A target change in volume per atom among point defects in crystals that contain sulfur

Search among 11 point defects in crystals that contain sulfur for one with a change in volume per atom of -3.1 %, with a tolerance of 0.1 %. The change in volume per atom of each candidate is calculated in turn, with PBE+D3(BJ) in VASP.

Earlier calculations already give the distance to the site's neighbours of every candidate, listed below.

| candidate | crystal structure | defect | mean distance to neighbours (Å) |
|---|---|---|---|
| GaS | P6_3/mmc | Pb-doped, +1% biaxial strain in the (0001) plane, cell of 32 atoms | 2.67 |
| WMo3Se4S4 | P3m1 | 6.25% As | 2.51 |
| TiSnS4 | P-3m1 | 25% Cl | 2.79 |
| Pt2Te2SeS | P3m1 | P-doped, cell of 24 atoms | 2.47 |
| W3MoS8 | P-6m2 | 16.7% Ta | 2.44 |
| NbSn2S6 | P-3m1 | As-doped, cell of 36 atoms | 2.61 |
| WSeS | P3m1 | Mo-doped, cell of 36 atoms | 2.42 |
| HfSnS4 | P-3m1 | N-doped, cell of 24 atoms | 2.06 |
| Ga4Se3S | P3m1 | Te-doped, cell of 32 atoms | 2.62 |
| ZrTiSn2S8 | P3m1 | In-doped, cell of 36 atoms | 2.60 |
| ZrSnSe2S2 | P2/m | 12.5% P | 2.61 |

Earlier results for point defects in crystals that contain sulfur show that those with a larger distance to the site's neighbours mostly have a larger change in volume per atom. This guides the choice among the candidates. First candidate: ZrSnSe2S2 with 12.5% P, with a change in volume per atom of -1.5 %. Too high. Next is P-doped Pt2Te2SeS, which has a smaller distance to the site's neighbours (2.47 Å), giving -0.3 %. The result for P-doped Pt2Te2SeS moved away from the target, against the rule of thumb, so distance to the site's neighbours is not all that counts. The search goes on. With the value too high, N-doped HfSnS4 comes next for its smaller distance to the site's neighbours of 2.06 Å, and it gives -3.1 %. Close enough to -3.1 %. This crystal is the one, found after three runs.